### The share of Ti replaced by Sn that gives TiO2 (P6_3/mmc) a chosen formation energy

The question here is at which share of Ti replaced by Sn the formation energy of TiO2 (P6_3/mmc) reaches -3.2108 eV/atom, within 0.0900 eV/atom. It is answered with MACE-MPA-0 calculations in MACE. For this question the available runs cover 0, 25, 50, 75 and 100 % only.

Starting at 75 %, the calculation gives -1.8310 eV/atom. The value lies above the target. With only one point it is unclear in which direction to move, so the next run is at 50 %. It gives -2.3113 eV/atom.

A straight line through the last two runs reaches the target at about 3 %. The nearest available setting is 0 %, which gives -3.1579 eV/atom. With this the result falls inside the tolerance, so no further runs are needed.